### Finding the strain along [010] under uniaxial stress that gives Ti2Nb2CN3 (Pmmm) a target mean nearest-neighbour distance

For Ti2Nb2CN3 (Pmmm), the mean nearest-neighbour distance should come to 2.1444 Å, within 0.0007 Å. Calculations with PET-OMAD-S in UPET determine the strain along [010] under uniaxial stress needed. Calculations are available only at the following settings: -1, -0.5, 0, +0.5 and +1 %.

At 0 %, the result is 2.1413 Å.

The value so far is too low. Since stretching a crystal usually moves its atoms apart, the next run moves to +1 %, which gives 2.1447 Å.

This lies within the tolerance of the target, so the search ends after two runs.